At which biaxial strain in the (0001) plane does the density of ZnGeN2 (R-3m) reach 7.382 g/cm³, within 0.010 g/cm³? We answer this with PBEsol calculations in ABINIT. Calculations exist for -1, -0.5, 0, +0.5 and +1 % and for no other settings.

A first calculation at 0 % returns 7.268 g/cm³.

The current value is too low, and stretching a crystal usually lowers its density. We therefore try -1 % and get 7.383 g/cm³. The result meets the tolerance. We stop here.